We look for the strain along [111] under uniaxial stress that brings the lattice thermal conductivity at 300 K of SiC (zinc blende) to 372 W/(m K), with a tolerance of 7 W/(m K). Each run uses PBEsol in VASP 6.6.1. For this task, you pick your runs from -3, -1.5, 0, +1.5 and +3 % and from nothing else.

The search begins at 0 %, which gives 470 W/(m K).

That is too high, and one run does not show which way to go, so the second run uses +3 %. It gives 375 W/(m K). This lies within the tolerance, so the search stops.